**Search over biaxial strain in the (001) plane for a target density of ZrTiSe4 (P2/m)**

This search looks for the biaxial strain in the (001) plane that gives ZrTiSe4 (P2/m) a density of 5.531 g/cm³ ± 0.010 g/cm³. The runs are made with r2SCAN+D3(BJ) in GPAW. Runs are possible only at -3, -2, -1 and 0 %.

The search starts at 0 %. The result is 5.348 g/cm³. So far the value is too low. It is known that stretching a crystal usually lowers its density. This points to -2 % as the next setting. The result is 5.531 g/cm³. This lies within the tolerance. The search ends after two runs.